To find the share of Si replaced by Cd that brings the density of states near the Fermi level of CoSi2 (fluorite) to 0.405 states/eV per atom (within 0.010 states/eV per atom), a series of r2SCAN calculations was run in VASP. Only the following settings can be checked: 0, 6.25, 12.5 and 25 %.

The first run, at 25 %, gives 0.567 states/eV per atom.

Too high at the extreme setting means every candidate left lies on one side of it. The next run uses 12.5 % and returns 0.436 states/eV per atom.

The trend is right but the step was too small, so 0 % was tried next, giving 0.345 states/eV per atom.

From the last two points, a linear estimate places the target at about 8.2 %. The run at 6.25 %, the closest setting, returns 0.409 states/eV per atom.

That is within tolerance of the target, so the search stops here.